## Search over biaxial strain in the (0001) plane for a chosen minimum direct gap of LiAlO2 (R-3m)

For LiAlO2 (R-3m), the biaxial strain in the (0001) plane giving a minimum direct gap of 6.01 eV, to within 0.02 eV, was sought through a series of calculations with WC in SIESTA. The runs were restricted to the following settings: -1, -0.5, 0, +0.5 and +1 %.

The search began at 0 %, where the calculation gave 6.27 eV. With the result too high and no direction yet known, the next run was placed at −1 %. It gave 6.45 eV. A straight line through the last two runs reached the target at about +1.44 %. The nearest available setting, +1 %, gave 6.01 eV. With this value inside the tolerance, the search was complete after three runs.